Question: at which strain along [010] under uniaxial stress does the volume per atom of FeS2 (Pnnm) reach 13.34 Å³, within 0.02 Å³? Calculations with r2SCAN in VASP 6.6.1 are used to answer it. Only the following settings can be checked: -1.2, 0, +1.2 and +2.4 %.

At +1.2 %, the starting point, the result is 13.61 Å³. At this stage the value is too high. Given that stretching a crystal usually gives it more volume, 0 % is the setting to try. It returns 13.47 Å³. Drawing a straight line through the last two results puts the target near -1.1 %. At -1.2 %, the nearest setting available, the result is 13.34 Å³. This lies within tolerance of the target of 13.34 Å³, and the search ends after three runs.